To find which of 8 crystals of space group R3m that contain phosphorus reaches a minimum direct gap of 0.80 eV within 0.03 eV, the candidates are calculated one by one with AM05 in VASP. Relaxed structures were taken from a prior step with r2SCAN. For all candidates, the known mean atomic mass is given in the following table.

| candidate | mean atomic mass (u) |
|---|---|
| Al5SbAs3P | 51.24 |
| Y2CdP2Br2 | 73.14 |
| AlGa2In2P5 | 55.09 |
| AlInAsP | 61.92 |
| Al3In2As3P2 | 59.73 |
| B5SbAs3P | 43.16 |
| Y2ZnP2Br2 | 66.42 |
| Y2MgP2Br2 | 60.55 |

For crystals of space group R3m that contain phosphorus, earlier results indicate that a higher mean atomic mass usually comes with a smaller minimum direct gap. The search uses this as a guide.

With Y2MgP2Br2 as the first candidate, the result is 1.28 eV. With the value too high, Y2CdP2Br2 follows, having a higher mean atomic mass of 73.14 u. It gives 0.48 eV. From a straight line through the last two points, a mean atomic mass of about 68.10 u should meet the target. The nearest candidate left is Y2ZnP2Br2, at 66.42 u, giving 0.22 eV. With Y2ZnP2Br2, the result departs from the target rather than approaching it, so mean atomic mass does not account for everything. The search proceeds. With the value too low, AlInAsP follows, having a lower mean atomic mass of 61.92 u. It gives 0.80 eV. With this result inside the tolerance, the search among crystals ends after four runs.